## Selecting one of the crystals that contain hafnium by its effective electron mass

We search 15 crystals that contain hafnium for an effective electron mass of 1.29 mₑ, within 0.04 mₑ. Each candidate is calculated in turn with PBE in the unnamed code.

Earlier calculations give the band gap for each candidate. These values are listed below.

```
candidate	band gap (eV)
ZrHf2Pb3O9 (P-3m1)	2.408
HfSi2GeO8 (I-4m2)	1.309
CaHfO3 (cubic perovskite)	3.696
ZrHf2SiO8 (R3m)	2.479
Hf2SiGeO8 (I-4)	4.396
Hf3Ge3N8 (R3)	1.128
HfGeO4 (Cmmm)	1.500
SrHfO3 (P4/mbm)	3.724
SrHfAl2O6 (P4/mmm)	2.175
HfPbO3 (I4/m)	2.469
BaSrZrHfO6 (Pmmm)	3.431
HfPbO3 (P4/mbm)	2.219
HfZn2SnN4 (Pc)	1.210
Zr3HfS8 (P-4m2)	0.865
Zr3HfO8 (P1)	3.700
```

For crystals that contain hafnium, a larger band gap mostly goes with a larger effective electron mass. The choice of candidate follows this. A first calculation on Zr3HfO8 gives 1.64 mₑ. Too high. Next is ZrHf2SiO8, whose band gap is smaller at 2.479 eV. The result is 1.32 mₑ. This crystal matches the target. No further candidates are needed.